# Screening sheets that contain selenium for a target ionisation energy

Target: an ionisation energy of 6.63 eV, within 0.05 eV, among 10 sheets that contain selenium. Each candidate is calculated with HSE06+D3(BJ) in VASP, one after the other. The crystal structures were relaxed beforehand with a different method, PBE+D3(BJ).

Earlier calculations give the band gap of each candidate, listed below.

| candidate | form | band gap (eV) |
|---|---|---|
| As2Se3 | 2 layers | 0.9 |
| SnSeS | 2 layers | 1.5 |
| GaInSe2 | 2 layers | 1.8 |
| Sb2Se3 | 2 layers | 1.2 |
| GeSn2Se6 | 2 layers | 0.9 |
| GaSe | 4 layers | 1.9 |
| GeAsSe | 3 layers | 2.4 |
| Al2SeS | single layer | 2.9 |
| Sb4Se3S3 | 2 layers | 1.5 |
| InSe | single layer | 2.5 |

Among sheets that contain selenium, a larger band gap mostly goes with a higher ionisation energy, according to earlier results. This guides the choice of candidates.

The first run, for SnSeS, yields an ionisation energy of 6.57 eV. To raise the result, the search moves to a larger band gap, choosing GaInSe2 (1.8 eV). Its result is 6.07 eV. Contrary to the rule of thumb, GaInSe2 lies further from the target, which shows that band gap alone does not decide. The search goes on. Since the value is below the target, a crystal with a larger band gap is chosen next. This is InSe, at 2.5 eV, and it gives 6.51 eV. Drawing a straight line through the last two results places the target near a band gap of 2.7 eV. Next is Al2SeS (2.9 eV), which gives 6.61 eV. This crystal is the one that was looked for, and the search ends after four runs.